The question addressed here is at which pressure the band gap of Al2BN3 (P6_3mc) reaches 5.708 eV, within 0.006 eV, and it is answered by HSE06@PBE calculations in GPAW. The calculations start from crystal structures that had already been relaxed with r2SCAN. Calculations are available only at 0, 4, 8 and 12 GPa, so the answer can be given only in terms of these settings.

The first run, at 8 GPa, gives 5.792 eV. The value lies above the target, but one run alone cannot show which way to go, and a second run at 4 GPa therefore follows. It gives 5.756 eV. The last two runs, joined by a straight line, suggest that the target lies at about -1.3 GPa. The next run therefore uses 0 GPa, the nearest setting available, and gives 5.710 eV. This lies within the tolerance of the target, and the search therefore ends here.